**Crystals of space group P4/mmm screened by formation energy**

Among 9 crystals of space group P4/mmm, a crystal with a formation energy of -2.47 eV/atom, within 0.10 eV/atom, was sought. Candidates were calculated one after another with PBEsol in VASP 6.6.1.

Before the search, the mean nearest-neighbour distance of each candidate was known from earlier calculations. The values were these.

\begin{tabular}{lr}
\hline
candidate & mean nearest-neighbour distance (Å) \\
\hline
Fe4Ni3Pt & 2.493 \\
Sr2VAsO6 & 2.090 \\
K2TaNbO6 & 2.157 \\
AgRu & 2.616 \\
BaZnCd2O4 & 2.286 \\
Ba2LaNbCu2O8 & 2.135 \\
CdPd5Se & 2.593 \\
Sn2SeS & 2.927 \\
Al6CoAg4Pt & 2.661 \\
\hline
\end{tabular}

Since earlier results for crystals of space group P4/mmm had mostly paired a larger mean nearest-neighbour distance with a higher formation energy, this relation was used to pick the next candidate.

The first candidate was Al6CoAg4Pt, with a formation energy of -0.29 eV/atom. The value lay above the target. Ba2LaNbCu2O8, with a smaller mean nearest-neighbour distance of 2.135 Å, was calculated next and gave -2.47 eV/atom. This crystal met the tolerance, and the search stopped after two runs.